For Ta5W2C7 (R-3m) we ask which strain along [1-100] under uniaxial stress gives a density of 14.66 g/cm³ within 0.01 g/cm³. The answer comes from a series of PET-OMat-S calculations carried out in UPET 0.3.1. We can only run the calculation at the following settings: -2, -1, 0, +1 and +2 %.

We begin with 0 %, which gives 14.60 g/cm³. The current value is too low, and since stretching a crystal usually lowers its density, we choose -1 % for the next run. It yields 14.66 g/cm³. This matches the target of 14.66 g/cm³ within the tolerance, so the search stops after two runs.